Calculations with Tersoff in LAMMPS 22 Jul 2025 are used to find the biaxial strain in the (111) plane at which the density of GaAs (Pa-3) comes to 5.92 g/cm³, within 0.01 g/cm³. The available runs cover -3, -1.5, 0, +1.5 and +3 % and nothing in between.

The first run, at 0 %, gives 5.76 g/cm³.

It is known that stretching a crystal usually lowers its density. With the current value too low, the search moves to -1.5 % and obtains 5.92 g/cm³. This result falls inside the tolerance, and the search stops here.